**Search among films that contain phosphorus for a given ionisation energy**

Which of 9 films that contain phosphorus has an ionisation energy of 2.99 eV, within 0.08 eV? This was determined by calculating the ionisation energy of one candidate at a time in GPAW with PBEsol. For each candidate, mean nearest-neighbour distance is already known from earlier calculations and is listed here:

| candidate | crystal structure | film | mean nearest-neighbour distance (Å) |
|---|---|---|---|
| Ba2PCl(11-20) | R-3m | 9.2 Å | 3.04 |
| AlInP2(11-20) | R3m | 8.0 Å | 2.39 |
| Si2P2S(010) | Cmc2_1 | 6.3 Å | 2.21 |
| BP(110) | zinc blende | 20.8 Å | 1.94 |
| AlIn4As3P2(100) | C2 | 9.4 Å | 2.52 |
| AlIn3As2P2(010) | Cm | 8.3 Å | 2.47 |
| AlP(11-20) | wurtzite | 7.7 Å | 2.33 |
| RbKZn2P2(11-20) | – | 8 Å, Rb at the surface | 2.55 |
| BeGeAsP(11-20) | R3m | 3.8 Å | 2.19 |

For films that contain phosphorus, earlier results show that a larger mean nearest-neighbour distance mostly goes with a lower ionisation energy. This was used to guide the choice.

A first calculation for AlIn4As3P2(100) yields 4.47 eV. The value is too high. A candidate with a larger mean nearest-neighbour distance, Ba2PCl(11-20) at 3.04 Å, was calculated next and yields 3.01 eV. This crystal meets the tolerance and is the one that was looked for.